Out of 12 films that contain aluminium, the search looks for one with a band gap of 1.694 eV ± 0.070 eV. Each candidate is calculated in turn with PBE in VASP 6.6.1.

The table below lists, for each candidate, the mean nearest-neighbour distance obtained in earlier calculations.

| candidate | crystal structure | film | mean nearest-neighbour distance (Å) |
|---|---|---|---|
| TaAlO4(001) | C2/m | 12.4 Å | 1.88 |
| Al6As5P(10-10) | P31m | 12.0 Å | 2.43 |
| Al2Cd(100) | I4/mmm | 7.6 Å | 2.84 |
| AlInS3(10-10) | R-3 | 5.5 Å | 2.27 |
| AlNi2Ge(001) | – | 10 Å, Ge at the surface | 2.46 |
| Al4SbAs3(010) | Cm | 4.1 Å | 2.45 |
| Sc2AlN3(001) | C2/m | 5.9 Å | 1.97 |
| AlAg(0001) | R-3m | 9.0 Å | 2.79 |
| Al5Ni2(11-20) | R-3m | 5.7 Å | 2.44 |
| Al3GaPN3(11-20) | P3m1 | 5.0 Å | 1.92 |
| Al3GaAs3P(010) | Cm | 8.0 Å | 2.41 |
| MgAlAg2(110) | Heusler | 6.9 Å | 2.80 |

The search draws on a tendency seen in earlier results for films that contain aluminium, where those with a larger mean nearest-neighbour distance mostly have a smaller band gap.

The first candidate is AlNi2Ge(001), with a band gap of 0.000 eV. This result is too low. A crystal with a smaller mean nearest-neighbour distance is therefore next. This is Sc2AlN3(001), with a mean nearest-neighbour distance of 1.97 Å. It gives 1.740 eV. As the result falls within the tolerance, this crystal is the one the search was for.